The aim is to find the strain along [010] under uniaxial stress at which the volume per atom of TaW (Cmmm) reaches 16.503 Å³, within 0.010 Å³. Calculations with PBEsol in CP2K 2026.2 are used to answer this. Because the runs were restricted to -4.5, -3, -1.5 and 0 %, intermediate settings are not considered here.

Starting at -4.5 %, the calculation returns 16.293 Å³. Given that stretching a crystal usually gives it more volume, and that the present value is too low, the setting -3 % follows. Its result is 16.362 Å³. The last two runs, joined by a straight line, point to roughly +0.1 %. Since 0 % is the nearest setting available, it is calculated next and gives 16.497 Å³. That value is acceptable, and the search is complete.